The question for In2SbP (P-4m2) is this: at which share of In replaced by Ga does its density come to 5.14 g/cm³, within 0.01 g/cm³? Calculations with PBEsol in VASP will tell us. In answering this, we are restricted to the settings at which a run can be made, namely 0, 25, 50, 75 and 100 %.

Starting at 0 %, we obtain 5.33 g/cm³. The first run was made at one end of the range of settings, and its value came out too high. Only settings on one side of it are left to try, so we turn next to 50 %, which gives 5.21 g/cm³. The straight line through the two most recent runs crosses the target at about 79 %. Taking the closest available setting, 75 %, we find 5.14 g/cm³. The result therefore lies close enough to the target of 5.14 g/cm³, and we stop after three runs.